The aim is to identify, among 10 crystals that contain rhenium, a crystal with a density of 10.98 g/cm³ within 0.40 g/cm³, calculating the density of one candidate after another with PBE in SIESTA. Already known for all of them, the mean atomic mass is shown in the following table.

| candidate | mean atomic mass (u) |
|---|---|
| ZrHfRe2W2 (Imm2) | 168.3 |
| ZnReS4 (P2/m) | 63.3 |
| ScRe2SiC (Cmcm) | 91.5 |
| Re2MoO9 (P4/mmm) | 51.0 |
| ReW2O9 (P-3m1) | 58.2 |
| TiTaNb2Re4 (P2_1/m) | 144.9 |
| ReMoO6 (P4/nmm) | 47.3 |
| Ca2TiReO6 (Fm-3m) | 41.0 |
| Re3Mo (P-6m2) | 163.6 |
| HfVRe (Imma) | 138.5 |

Within crystals that contain rhenium, previous results suggest that a higher mean atomic mass usually comes with a higher density, so the mean atomic mass serves as a guide. The calculation for Re3Mo, the first candidate, yields a density of 17.85 g/cm³. The value is too high, which points to a lower mean atomic mass. The next choice, ScRe2SiC at 91.5 u, yields 10.03 g/cm³. As the result is too low, the search moves to a higher mean atomic mass and takes HfVRe (138.5 u), which comes out at 13.66 g/cm³. The search ends here without a match. Taken together, the results so far and the rule that guided the search place the mean atomic mass of the wanted crystal between 91.5 u and 138.5 u, yet none of the untried candidates falls in that range. The closest value found was that of ScRe2SiC, at 10.03 g/cm³.